# Effect of pressure on the minimum direct gap of BaSe (rock salt)

Calculations with PBE in FLEUR MaX-R8.1 locate the pressure that brings the minimum direct gap of BaSe (rock salt) to 2.050 eV, within 0.004 eV. The calculations use structures relaxed earlier with PBEsol. Results are available solely for 0, 0.5, 1 and 1.5 GPa.

The first run, at 0 GPa, gives 2.131 eV. A value above the target at the outermost setting leaves settings on one side only. The next, 0.5 GPa, yields 2.104 eV.

By a straight line through the two latest runs, the target lies at about 1.50 GPa, so 1.5 GPa is next, giving 2.050 eV. This meets the target within the tolerance and concludes the search.